This page follows a search among 8 films with (11-20) faces for a maximum atomic spin moment of 3.850 μB, within 0.050 μB. Each candidate gets its own PW91 calculation in SIESTA. A relaxation with PBEsol provides the crystal structures for these calculations.

We start from the density of states near the Fermi level of each candidate, which earlier calculations provide. These values appear in the table below.

| candidate | crystal structure | film | DOS within 0.2 eV of the Fermi level (states/eV per atom) |
|---|---|---|---|
| FeMo2(11-20) | CdI2 type | 6.5 Å | 0.968 |
| Fe2Ni2AsP(11-20) | R-3m | 5.6 Å | 0.848 |
| Co3Ni3Pd2Pt(11-20) | – | 8 Å, Pt at the surface | 1.218 |
| CoNiPd(11-20) | – | 8 Å, Pd at the surface | 1.157 |
| FeCo3Ni3Pd2(11-20) | – | 8 Å, Fe at the surface | 1.141 |
| MnPdTe2(11-20) | P-3m1 | 6.2 Å | 0.519 |
| InCo3Ni3Pd2(11-20) | – | 8 Å, In at the surface | 1.218 |
| Fe2TeSe(11-20) | P-6m2 | 3.9 Å | 1.420 |

The choice of candidates follows earlier results for films with (11-20) faces, in which those with a higher density of states near the Fermi level mostly show a smaller maximum atomic spin moment.

Our first calculation, for Fe2Ni2AsP(11-20), yields 2.256 μB. The value falls short, and MnPdTe2(11-20) (density of states near the Fermi level 0.519 states/eV per atom, which is lower) comes next, giving 3.852 μB. This crystal meets the target of 3.850 μB, so the search ends after two runs.